The goal is the biaxial strain in the (0001) plane at which SiC (R3m) has a strain normal to the plane of 0.21 %, to within 0.02 %. Runs use PBEsol in the unnamed plane-wave code. Settings available for runs: -1, -0.5, +0.5 and +1 %. Intermediate values are not covered.

A first run at +1 % yields −0.21 %. The current result is too low, and a crystal that is stretched in a plane usually gets thinner across it. The search therefore moves to −0.5 % and obtains 0.11 %. From a linear estimate the target lies at about −0.97 %. Running at the nearest setting, −1 %, yields 0.22 %. This meets the target of 0.21 % within tolerance, and the search ends after three runs in total.